This section determines the strain along [010] under uniaxial stress for which ZrTiSi2 (Pmn2_1) has a density of 5.20 g/cm³, with a tolerance of 0.01 g/cm³. The calculations were done with Quantum ESPRESSO at the PBEsol level. Permitted settings for the runs: -4.5, -3, -1.5 and 0 %.

The first run, at 0 %, gives 5.10 g/cm³. The last value is too low. Because stretching a crystal usually lowers its density, the search moves to −3 %. The result there is 5.17 g/cm³. The linear estimate is −4.3 %. The next run is therefore at −4.5 %, and it gives 5.20 g/cm³. The result is within the tolerance, so no further runs are needed. Total: three runs.